Selecting crystals of space group Cm by their band gap

The aim was to find which of 11 crystals of space group Cm has a band gap of 1.222 eV, within 0.100 eV. Candidates were calculated one after another using LDA in VASP 6.6.1. Previous calculations give the formation energy of all candidates. They are summarised in the table that follows.

| candidate | formation energy (eV/atom) |
|---|---|
| AlIn3P4 | -0.297 |
| LiPSe2 | -0.534 |
| Ta4NbMoC6 | -0.524 |
| ZrSiN2O | -2.033 |
| AlGaB3P3N2 | -0.377 |
| Cd4TeSe3 | -0.478 |
| Cd3PbSe4 | -0.447 |
| La2YScO6 | -3.799 |
| ScAl4InN6 | -1.471 |
| VWN | -0.842 |
| Co4Ni2Ir | 0.037 |

For crystals of space group Cm, earlier results indicate that the band gap is mostly smaller where the formation energy is higher. The choice of candidates follows this trend.

ScAl4InN6 was calculated first and gave a band gap of 2.746 eV. The value was too high. The next candidate, AlIn3P4, has a higher formation energy of -0.297 eV/atom, and it gave 1.155 eV. It is therefore the crystal that was looked for. The search required two runs.